## Determination of the share of Ti replaced by Ta at which Ti2Si3Ge (C2) attains a given mean nearest-neighbour distance

For Ti2Si3Ge (C2), the mean nearest-neighbour distance depends on the share of Ti replaced by Ta. The aim is to find the setting that gives 2.5803 Å within a tolerance of 0.0010 Å, and PET-OMat-S calculations in UPET 0.3.1 are used for this. It is assumed that runs are possible at 0, 25, 50, 75 and 100 % and at no other settings.

The first run, at 50 %, gives 2.5765 Å. A value below the target is obtained, and a second point is needed to see the trend. At 25 %, the result is 2.5675 Å. Since the previous step was in the wrong direction, 75 % is tried next. The result is 2.5772 Å. From a linear estimate based on the last two results, the target should be reached near 91 %. The run is therefore made at 100 %, the closest setting available, and 2.5820 Å is obtained. The target of 2.5803 Å cannot be met with the available settings. It falls between the results for the adjacent settings 75 % and 100 %, neither of which is close enough. The setting 100 % is the nearest, with 2.5820 Å. By straight-line interpolation, the target would be reached at about 91 %.

In the table that follows, the runs are reproduced in the sequence in which they were carried out.

| share replaced (%) | mean nearest-neighbour distance (Å) |
|---|---|
| 50 | 2.5765 |
| 25 | 2.5675 |
| 75 | 2.5772 |
| 100 | 2.5820 |